## Matching a target mean nearest-neighbour distance within crystals that contain nitrogen

Which of 9 crystals that contain nitrogen reaches a mean nearest-neighbour distance of 2.21 Å, within 0.01 Å? revPBE calculations in SIESTA test one candidate at a time.

Known mean atomic mass of the candidates:

| candidate | mean atomic mass (u) |
|---|---|
| ZrNbN2 (P-6m2) | 53.04 |
| Sc2GaN3 (Cmc2_1) | 33.61 |
| Zr5C2N3 (C2/m) | 52.22 |
| InN (wurtzite) | 64.41 |
| GaPN2O (Cm) | 28.94 |
| ZrN (P6_3/mmc) | 52.62 |
| InN (rock salt) | 64.41 |
| AlIn3N4 (P-43m) | 53.43 |
| Cr4MoN5 (P-6m2) | 37.40 |

The choice is guided by earlier results for crystals that contain nitrogen: a higher mean atomic mass has mostly come with a larger mean nearest-neighbour distance.

First candidate: ZrN, with a mean nearest-neighbour distance of 2.19 Å. The result is too low. Next comes AlIn3N4, whose mean atomic mass is higher (53.43 u). It gives 2.04 Å. The result for AlIn3N4 moved away from the target, against the rule of thumb, so mean atomic mass is not all that counts. The search goes on. To go up, the next choice is InN (wurtzite), whose mean atomic mass of 64.41 u is higher. It gives 2.21 Å. That matches the target of 2.21 Å, so this is the crystal sought, found after three runs.